We seek a crystal among 16 crystals that contain carbon with a density of 11.8 g/cm³, within 0.3 g/cm³. The density is computed for one candidate at a time. The calculations use PBE in Quantum ESPRESSO 7.5. The mean atomic mass is known for all candidates. The table gives it.

| candidate | structure | mean atomic mass (u) |
|---|---|---|
| Nb2VCN2 | P-3m1 | 46.13 |
| Ta3Nb2C5 | I4/mmm | 78.87 |
| Sc2CO | P-6m2 | 29.48 |
| Ta3Nb3C4N2 | Pm | 74.80 |
| BaC2 | R-3m | 53.78 |
| Ti3VCN3 | Amm2 | 31.07 |
| GeC | wurtzite | 42.32 |
| Si3GeC2 | Pm | 30.15 |
| GeSn3C2 | Pm | 75.46 |
| ZrNb2CN2 | P-3m1 | 52.84 |
| Al6C3N2 | R-3m | 20.54 |
| Hf2PC | P-3m1 | 99.99 |
| Sc2CN | R-3m | 28.98 |
| Ti4MoC5 | R-3m | 34.75 |
| TiVC2 | P-6m2 | 30.71 |
| HfNb2CN2 | I4mm | 67.39 |

Earlier results for crystals that contain carbon show a pattern. Those with a higher mean atomic mass mostly have a higher density. This guides the choice. First candidate: HfNb2CN2, with a density of 9.8 g/cm³. Too low. The next candidate needs a higher mean atomic mass. We take Ta3Nb2C5, at 78.87 u. The result is 11.7 g/cm³. This crystal is the one we were looking for. The search ends.